To answer at which biaxial strain in the (001) plane the maximum atomic spin moment of ScFeRh (Imma) reaches 2.136 μB within 0.010 μB, runs with PBE in VASP are carried out. Within this work, runs are possible at -3, -1.5, 0, +1.5 and +3 % and at no other settings.

At 0 %, the first run yields 2.196 μB. One run does not reveal in which direction a lower value lies, so a second run is made at −3 %. The result is 2.068 μB. From a straight line through the last two points, about −1.4 % should reach the target. Running at the nearest setting, −1.5 %, gives 2.131 μB. Here the tolerance is met, and the search stops after three runs in total.